In this search, the setting that changes is the share of Ge replaced by Si, and the goal is a Young's modulus of 175 GPa for Ge2SnN4 (Pm), within 2 GPa. All runs use PBEsol in the unnamed code. It helps to keep in mind that the calculations cover just 0, 25, 50, 75 and 100 %, and nothing beyond these settings.

The search opens at 0 %, with a result of 146 GPa. The first run already used a setting at one end of the available range, and its result came out too low. That leaves only settings on one side to try, so the next run uses 50 %. It gives 165 GPa.

Following a straight line through the latest two runs leads to roughly 76 %. At 75 %, the closest setting, the value is 175 GPa. This is close enough to the target of 175 GPa, so the search stops after three runs.

The following table gathers the runs from the account above, from first to last.

| share replaced (%) | Young's modulus (GPa) |
|---|---|
| 0 | 146 |
| 50 | 165 |
| 75 | 175 |